The question here is which of 10 crystals that contain selenium has an effective hole mass of 0.25 mₑ, within 0.04 mₑ. The effective hole mass is calculated with r2SCAN in VASP 6.6.1, one candidate at a time. The crystal structures had been relaxed beforehand with LDA. We begin from the band gap of each candidate, known from earlier calculations and shown in the table below.

| candidate | structure | band gap (eV) |
|---|---|---|
| Mg6ZnCdSe8 | Cmmm | 0.8 |
| BiSeCl | Pnma | 1.9 |
| BiSeBr | Pnma | 1.8 |
| GeSeS | P1 | 1.8 |
| Zn2Cd2TeSe3 | R3m | 0.4 |
| Zn2Cd2Te3Se | R3m | 0.8 |
| Sc2SeO2 | I-4m2 | 1.2 |
| SiSe2O6 | P2_1/c | 4.7 |
| Mg3ZnSe4 | P4/mmm | 0.8 |
| Sc2SeS2 | I-4m2 | 0.7 |

Earlier results for crystals that contain selenium show that those with a larger band gap mostly have a larger effective hole mass. This guides the choice of the next candidate.

The first candidate is Mg3ZnSe4, and its effective hole mass comes out as 0.46 mₑ. The value lies above the target, so the next candidate should have a smaller band gap. We choose Zn2Cd2TeSe3 (0.4 eV) and obtain 0.26 mₑ. This is the crystal we wanted, and the search ended after two runs.